Question: which of 11 crystals that contain cobalt has a volume per atom of 13.297 Å³, within 0.100 Å³? The volume per atom is calculated with PBE in Quantum ESPRESSO, one candidate at a time.

Each candidate is listed with its mean atomic mass, which is already known.

```
candidate,mean atomic mass (u)
Ba2CoReO6 (Fm-3m),61.58
ZrCo2Si2 (I4/mmm),53.05
MnCo2Ni (I4/mmm),57.87
Hf2Co3Si3Ge (Amm2),76.74
CoNiSi2 (Pmc2_1),43.45
Co2PdRuSi8 (P4/mmm),45.84
CoCO3 (R-3c),23.79
Al2CoNi (P4/mmm),42.90
Co2NiIr (Pmm2),92.19
CoNi4Si10 (I4/mmm),38.30
CoCu2AuSn4 (P3m1),107.23
```

The selection uses a trend seen in earlier results for crystals that contain cobalt: a higher mean atomic mass mostly comes with a larger volume per atom.

Run 1: ZrCo2Si2, volume per atom 13.517 Å³.

The value is above the target. The next candidate, Co2PdRuSi8, has a lower mean atomic mass (45.84 u) and gives 14.183 Å³.

The rule fails for Co2PdRuSi8, whose result is further from the target. The mean atomic mass is not all that counts. Since the result exceeds the target, the search turns to CoNi4Si10, whose mean atomic mass is lower, at 38.30 u. Its result is 13.261 Å³.

With a deviation from 13.297 Å³ inside the tolerance, this crystal is the one sought.